The aim is to find the biaxial strain in its plane that gives PtS2 (single layer) a minimum direct gap of 1.78 eV, to within 0.05 eV. Runs with rSCAN in GPAW 26.7.0 settle the question. Runs are available only at the following settings: 0, +1.2, +2.4 and +4.8 %.

A first run at 0 % yields 2.15 eV. Since the first value, taken at one end of the available settings, was too high, the remaining candidates all lie on a single side. Next comes +1.2 %, and it gives 2.06 eV.

Drawing a straight line through the last two results puts the target near +4.9 %. The closest setting on offer is +4.8 %, and it gives 1.69 eV. The target sits between what +1.2 % and +4.8 % give, so the run at +2.4 % comes next and yields 1.94 eV. The search ends without a match. Settings +2.4 % and +4.8 % are neighbours, and the target of 1.78 eV falls between their results, yet both miss the tolerance. The nearer one is +4.8 %, which gives 1.69 eV. Drawing a straight line between the two results puts 1.78 eV at roughly +3.9 %.